Problem: at which biaxial strain in the (0001) plane does the density of Te (P3_121) reach 6.419 g/cm³, within 0.010 g/cm³? Calculations with PBE+D3(BJ) in VASP answer this. The setting must be one of 0, +1.2, +2.4 and +3.6 %, as no other runs are possible.

Run one is made at 0 % and gives 6.609 g/cm³. Here the value is too high. It is known that stretching a crystal usually lowers its density, so +1.2 % is chosen next. The run gives 6.510 g/cm³. Drawing a straight line through the last two results puts the target at about +2.3 %, so +2.4 % is run next and gives 6.417 g/cm³. This is within the tolerance, so the search ends here.